The band gap of ZnS (wurtzite) is to reach 1.82 eV, within 0.01 eV, by choice of the uniaxial strain along z. Runs use PBE in the unnamed code. The available settings are limited to -0.82, 0, +3.2 and +3.61 %.

A first run at -0.82 % yields 2.14 eV. The result of the first run, made at an end of the range, is too high. Only settings on one side are left, and +3.2 % comes next, giving 1.85 eV.

Taking the last two runs as a straight line, the target falls at about +3.62 %. The closest setting available, +3.61 %, yields 1.82 eV. This is within the tolerance. The search is complete after three runs.